# A crystal with a set minimum direct gap, sought among crystals that contain silicon

Which of 9 crystals that contain silicon has a minimum direct gap of 7.559 eV, to within 0.100 eV? To answer this, the minimum direct gap is calculated for one candidate at a time, with r2SCAN in the unnamed code. All structures had first been relaxed with LDA, and the calculations were then done on them.

As a guide, the table below shows the mean atomic mass of each candidate, known beforehand.

```
candidate          mean atomic mass (u)
Si5GeN8 (I-4)                     23.22
SiGe3 (R3m)                       61.49
In2CdSiO6 (I4/m)                  46.61
ZrSiGe2O8 (C2/m)                  32.71
MgIn2SiO6 (I4/m)                  37.80
Si3Ge3N8 (Imm2)                   29.59
MgSiO3 (R-3)                      20.08
HfSi2GeSn2N8 (Pm)                 46.91
ZnIn2SiO6 (I4/m)                  41.91
```

Earlier results for crystals that contain silicon show that those with a higher mean atomic mass mostly have a smaller minimum direct gap. This guides the choice of the next candidate.

We start with SiGe3. Its minimum direct gap is 0.784 eV. The result is below the target. We therefore move to a lower mean atomic mass and take Si5GeN8 (23.22 u), which gives 4.595 eV. As the result lies below the target, the next choice is MgSiO3, with a lower mean atomic mass of 20.08 u. It gives 7.492 eV. That matches the target, 7.559 eV, and the search ends here.